Selecting among crystals of two elements by their band gaps

Which of 11 crystals of two elements reaches a band gap of 6.729 eV within 0.200 eV? I address this with HLE17 calculations in VASP 6.6.1, one candidate after another. All structures were relaxed with r2SCAN+rVV10 prior to the calculations reported here. For guidance, the table below gives the known mean atomic mass of each candidate.

```
candidate	structure	mean atomic mass (u)
SnS	Cmcm	75.38
SnO	Pmn2_1	67.35
BN	P6_3/mmc	12.41
Si2Te	Cmcm	61.26
BN	wurtzite	12.41
NiO	rock salt	37.35
BP	P6_3/mmc	20.89
BN	P-6m2	12.41
BN	Fmm2	12.41
ZnS	Cmcm	48.72
BN	zinc blende	12.41
```

Since earlier results for crystals of two elements mostly pair a higher mean atomic mass with a smaller band gap, I use the mean atomic mass to pick which candidate to try.

I start with SnO, whose band gap comes out as 2.136 eV. Too low. A crystal with a lower mean atomic mass comes next, namely BP at 20.89 u, which gives 1.235 eV. BP does not follow the rule of thumb, indicating that factors other than the mean atomic mass also count. With the result below the target, I move to BN (wurtzite), whose mean atomic mass of 12.41 u is lower. The calculation gives 6.693 eV. I therefore take this crystal as the one I was looking for, since its result meets the target within the tolerance. In total I made three runs.